Calculations with PET-OMAD-S in UPET were used to find the share of Sb replaced by As at which the mean nearest-neighbour distance of Mg3Sb2 (C2/m) came to 2.7736 Å, to within 0.0100 Å. Runs were available for 0, 25, 50, 75 and 100 %, and only for these.

The search began at 75 %, which gave 2.6770 Å. The first value fell short of the target, and a second run at 25 % was needed to find the direction. It gave 2.7798 Å.

The result lay within the tolerance of the target, so no further runs were made. An interpolation between the runs placed exactly 2.7736 Å near 28.0 %.